Calculations with PBE in the unnamed code were made, one candidate at a time, to find which of 13 crystals that contain gallium had a shear modulus of 50.79 GPa within 3.00 GPa. For each candidate the mean nearest-neighbour distance was known from earlier calculations, as listed in the following table.

```
candidate          mean nearest-neighbour distance (Å)
AlGa2P3 (Imm2)                                    2.38
Al2Ga2InP5 (Imm2)                                 2.41
Ga7Sb3As4 (R3)                                    2.54
Al3GaO6 (Cm)                                      1.81
Al3Ga3Sb2As4 (Cm)                                 2.51
Al5GaAs3P3 (P31m)                                 2.41
AlGaAg2Te4 (I-4)                                  2.70
Ga7Sb3As2P2 (P1)                                  2.48
Ga2AsP (P-4m2)                                    2.43
Al2Ga2Sb3As (R3m)                                 2.61
Ga3In2N5 (R-3m)                                   2.20
Li2GaPt (F-43m)                                   2.63
Mn3GaC (Pm-3m)                                    2.06
```

For crystals that contain gallium, a larger mean nearest-neighbour distance had mostly gone with a lower shear modulus in earlier results, and this was used to decide which candidate to try. For AlGaAg2Te4, the first candidate, the shear modulus came out as 16.75 GPa. The value was below the target. A smaller mean nearest-neighbour distance was needed, and Al2Ga2InP5, at 2.41 Å, gave 44.26 GPa. A linear estimate from the last two results pointed to a mean nearest-neighbour distance of about 2.34 Å. The nearest remaining candidate was AlGa2P3 (2.38 Å), which gave 49.67 GPa. Its result matched 50.79 GPa within the tolerance, which made it the crystal looked for.